Our aim is to tune the pressure until the density of BaZrCuO4 (I4mm) equals 6.221 g/cm³ within 0.020 g/cm³, with every step computed using PBE in SIESTA. In answering it, we can draw only on calculations at 0, 2, 4 and 8 GPa, the settings at which runs are possible.

A first calculation at 0 GPa returns 6.120 g/cm³.

The result up to this point is too low. It is known that pressure raises the density, so the setting has to be shifted accordingly, and with 2 GPa the calculation gives 6.210 g/cm³. This meets the target of 6.221 g/cm³ within the tolerance, and so the search is finished.